# A target minimum direct gap among crystals of space group Cm

The task: find one of 11 crystals of space group Cm whose minimum direct gap is 1.660 eV, within 0.080 eV. We calculate candidates one by one with r2SCAN in GPAW. The table below shows the volume per atom for each candidate, taken from earlier calculations.

```
candidate     volume per atom (Å³)
AlInTlAs3                   26.970
Ga5InAs3P3                  22.532
Ge3Sn2Se4S                  24.804
Cd3HgSe2S2                  27.231
Si2GeC5                      9.535
In4As3P                     27.647
Sc2SiGeO7                   12.023
Pb2TeS                      31.679
CdCu2SiTe3Se                26.465
Si5Ge5Sn2                   23.463
Zn4TeS3                     21.498
```

The choice follows a trend from earlier results for crystals of space group Cm: a larger volume per atom mostly comes with a smaller minimum direct gap. The search begins with Ga5InAs3P3, at a minimum direct gap of 1.110 eV. This is too low. So we pick a crystal with a smaller volume per atom: Zn4TeS3, with 21.498 Å³. It gives 1.425 eV. We need a higher value, so we move to a smaller volume per atom. Sc2SiGeO7 has 12.023 Å³ and gives 5.183 eV. The search ends here without a match. The results so far and the search rule place the wanted volume per atom between 12.023 Å³ and 21.498 Å³. No untried candidate falls in that range. The closest result is that of Zn4TeS3, with 1.425 eV.